**Tuning the density of Cd6SeS5 (Cm) by share of S replaced by Te**

I now ask what share of S replaced by Te brings the density of Cd6SeS5 (Cm) to 5.539 g/cm³, allowing a tolerance of 0.040 g/cm³. To find out, I carried out a series of r2SCAN calculations in VASP 6.6.1. Calculations are available only at the following settings: 0, 20, 60, 80 and 100 %.

I started the search at 0 %, where the value comes out as 4.859 g/cm³. I began at one end of the range of settings, and the result there was too low. All remaining candidates lie on the opposite side, so the second run uses 20 %. It gives 5.077 g/cm³. From the last two runs, a linear estimate puts the target at roughly 62 %. At 60 %, the nearest available setting, the result is 5.420 g/cm³. The straight line through the previous two results meets the target near 74 %. I chose 80 % as the closest setting and obtained 5.540 g/cm³. The result falls within the tolerance, and four runs were enough to reach it.